The candidates are 16 crystals that contain magnesium. The goal is a bulk modulus of 102.41 GPa, within 5.00 GPa. We calculate the bulk modulus of one candidate after another, with MACE-MPA-0 in MACE. Earlier calculations provide the formation energy. The table shows it for each candidate.

```json
[
  {"candidate": "MgGeO3", "structure": "R32", "formation energy (eV/atom)": -2.22},
  {"candidate": "Mg6ZnCdS8", "structure": "P-1", "formation energy (eV/atom)": -1.18},
  {"candidate": "MgGeAsN", "structure": "P3m1", "formation energy (eV/atom)": -0.40},
  {"candidate": "LaMgNO", "structure": "P4/mmm", "formation energy (eV/atom)": -1.80},
  {"candidate": "Eu2MgO3", "structure": "Immm", "formation energy (eV/atom)": -2.74},
  {"candidate": "Mg4HgSe2S3", "structure": "R3m", "formation energy (eV/atom)": -1.11},
  {"candidate": "Mg3ZnSe4", "structure": "P-6m2", "formation energy (eV/atom)": -1.04},
  {"candidate": "Mg2Ni", "structure": "I4/mcm", "formation energy (eV/atom)": -0.17},
  {"candidate": "Mg3Hg3SeS5", "structure": "P31m", "formation energy (eV/atom)": -0.77},
  {"candidate": "MgSc2O4", "structure": "R3m", "formation energy (eV/atom)": -3.34},
  {"candidate": "MgSiSeC", "structure": "R3m", "formation energy (eV/atom)": 0.11},
  {"candidate": "Mg3CdSiSnO8", "structure": "R3m", "formation energy (eV/atom)": -2.34},
  {"candidate": "Mg3AlGaO6", "structure": "R3m", "formation energy (eV/atom)": -2.59},
  {"candidate": "Mg2In2HgSn", "structure": "Pm", "formation energy (eV/atom)": -0.07},
  {"candidate": "Mg2Co3Cu3C2", "structure": "P-4m2", "formation energy (eV/atom)": 0.10},
  {"candidate": "Mg2Zn2TeSe3", "structure": "R3m", "formation energy (eV/atom)": -0.86}
]
```

Earlier results for crystals that contain magnesium help here. In these, the bulk modulus is mostly lower when the formation energy is higher. We begin with Mg2Zn2TeSe3 and get 44.92 GPa. Too low. Next is MgGeO3, whose formation energy is lower (-2.22 eV/atom). The result is 164.91 GPa. The last two results give a straight line. The target lies at a formation energy of about -1.51 eV/atom. Of the candidates left, LaMgNO is closest (-1.80 eV/atom). It gives 99.85 GPa. The result meets 102.41 GPa. This is the crystal we sought, found after three runs.